We look for the strain along [001] under uniaxial stress that brings the volume per atom of Al2In3AsP2N2 (Pm) to 19.55 Å³, allowing a deviation of 0.02 Å³. The runs are PBEsol calculations carried out in VASP. Here the available settings are 0, +1, +2 and +3 %, and results exist for no others.

The first run, at 0 %, gives 19.33 Å³. The result up to now is too low. It is known that stretching a crystal usually gives it more volume, so the setting should be changed in that sense, and we therefore try +2 %, obtaining 19.51 Å³.

This moved towards the target but fell short, so we go further, to +3 %, and obtain 19.60 Å³. The search therefore stops without success. The results for +2 % and +3 %, two neighbouring settings, enclose 19.55 Å³, but neither is within the tolerance. We report +2 % as the closest, with 19.51 Å³, and note that a straight line between the two results reaches the target at about +2.4 %.